For HfO2 (P2_1/c), which share of Hf replaced by Zr brings the mean nearest-neighbour distance to 2.0933 Å, give or take 0.0007 Å? We find out by running BEEF-vdW in VASP. In this set of calculations, runs are possible at 0, 25, 50, 75 and 100 % and nowhere in between.

We start at 0 % and get 2.0786 Å. We started at the edge of the range and landed too low. From here the search can only go one way, so we try 50 %. This gives 2.0858 Å. The direction was right, but we are not there yet. At 75 %, further on, we get 2.0899 Å. Drawing a straight line through the last two results, we expect the target at about 96 %. At 100 %, the nearest setting we can use, the result is 2.0932 Å. This lands close enough to 2.0933 Å, and we stop.

Putting it all together, the runs appear below in the sequence they were carried out.

| share replaced (%) | mean nearest-neighbour distance (Å) |
|---|---|
| 0 | 2.0786 |
| 50 | 2.0858 |
| 75 | 2.0899 |
| 100 | 2.0932 |